I want the biaxial strain in the (001) plane at which the density of Cu3Sn (Pmmn) reaches 9.35 g/cm³, within 0.01 g/cm³. I calculate it with PET-OMAD-S in UPET. My choice is limited to -1.5, -0.75, 0, +0.75 and +1.5 %.

The first run, at 0 %, gives 9.31 g/cm³.

The value so far is too low. Since stretching a crystal usually lowers its density, I moved to −1.5 %, which gave 9.41 g/cm³.

The last two points, joined by a straight line, put the target near −0.60 %. Closest available: −0.75 %. It gives 9.37 g/cm³.

There is no setting to report. The target sits between the results for the adjacent settings −0.75 % and 0 %, and neither is close enough. Of the two, −0.75 % is closer (9.37 g/cm³). On a straight line between them, 9.35 g/cm³ corresponds to about −0.50 %.